### Setting the minimum direct gap of MgO (wurtzite): a search over strain along [1-100] under uniaxial stress

Search over strain along [1-100] under uniaxial stress for MgO (wurtzite). Goal: minimum direct gap 3.48 eV ± 0.01 eV. Each run uses PBEsol in FLEUR. The available settings are limited to -2.4, -1.6, -0.8 and 0 %.

Starting at 0 %, the calculation gives 3.37 eV. The first run used the setting at one end of the range, and its value came out too low. That leaves only the settings on one side, so -1.6 % is tried next. It gives 3.45 eV.

By a linear estimate the target lies at about -2.20 %. The next run is at the nearest available setting, -2.4 %: 3.48 eV. The target is 3.48 eV, and this result is within tolerance. The search ends after three runs.